Target: a bulk modulus of 49.81 GPa, within 2.00 GPa. The candidates are 11 crystals of space group Imm2 that contain phosphorus. We run PET-MAD-S 1.6 calculations in UPET 0.3.1, one crystal after another. The table below shows the formation energy for each candidate. These values come from earlier calculations.

```
candidate   formation energy (eV/atom)
GaIn4P5                        −0.3915
Al3AsPN                        −0.6912
AlIn2As2P                      −0.4534
Al5As2P3                       −0.6829
Ga5Sb2As2P                     −0.3435
Al3P2N                         −0.8465
Ga3AsP2                        −0.4896
Al5SbAs2P2                     −0.5579
Ga5As4P                        −0.4551
Al2GaBi2P                      −0.1419
Al3B2As3P2                     −0.2510
```

Earlier results for crystals of space group Imm2 that contain phosphorus show a trend. Those with a higher formation energy mostly have a lower bulk modulus. We use this to guide the choice. We start with Ga3AsP2. The result is 71.86 GPa. Since the value is too high, we look for a higher formation energy. Al3B2As3P2 has −0.2510 eV/atom. It gives 91.19 GPa. Against expectation, Al3B2As3P2 lands further from the target. Other factors besides the formation energy play a role. Since the value is too high, we look for a higher formation energy. Al2GaBi2P has −0.1419 eV/atom. It gives 51.11 GPa. This crystal matches the target within the tolerance. The search is done.